Target: an effective electron mass of 0.52 mₑ, within 0.03 mₑ. Candidates: 16 crystals that contain iodine. Method: mBJ in VASP 6.6.1, one candidate per run. The crystal structures were relaxed beforehand with PBEsol. Earlier calculations give the band gap of each candidate:

| candidate | structure | band gap (eV) |
|---|---|---|
| ZnHgPI | Pmm2 | 2.051 |
| Cd2PI | R3m | 0.936 |
| Ca2PI | R-3m | 2.233 |
| KNaI2O8 | R-3m | 4.978 |
| RbNaI2O8 | R-3m | 4.969 |
| Cs2SnPbI6 | P4/m | 1.216 |
| SrLi4Se2I2 | P4/mmm | 2.934 |
| LuCuPI | P3m1 | 2.084 |
| LiI | rock salt | 5.381 |
| CsRbSn2I6 | P4/mmm | 0.508 |
| CsNaI2O8 | R-3m | 4.970 |
| BaIF | P4/nmm | 4.898 |
| Na4I3Cl | Pm-3m | 6.079 |
| Sc2BiIO4 | P4/mmm | 2.955 |
| CsRbPtI6 | F-43m | 0.895 |
| CsRbSnI6 | F-43m | 0.583 |

For crystals that contain iodine, earlier results show band gap and effective electron mass mostly rising together. A larger band gap therefore points to a larger effective electron mass.

The search starts with CsNaI2O8, which gives 1.02 mₑ.

Too high, so the search moves to a smaller band gap and takes ZnHgPI (2.051 eV), which yields 0.24 mₑ.

The last two results, joined by a straight line, place the target at a band gap of about 3.099 eV. Sc2BiIO4, at 2.955 eV, is nearest and gives 1.02 mₑ.

A linear estimate gives a band gap of about 2.376 eV for the target. Among those left, Ca2PI with 2.233 eV is closest, and its value is 0.52 mₑ.

With this result, the crystal sought is found after four runs.